Target: a volume per atom of 25.38 Å³ for Ge2TeS (Cm), within 0.04 Å³. To get there, the strain along [100] under uniaxial stress is changed and each run is calculated in CP2K 2026.2 with rev-vdW-DF2. The available settings are -2.4, -1.2, 0, +1.2 and +2.4 %, and no others can be run.

At 0 % the result is 25.03 Å³. So far the value is too low. Known from physics: stretching a crystal usually gives it more volume. Next run uses +2.4 % and gives 25.40 Å³. That is within the tolerance of the target, so the search stops here.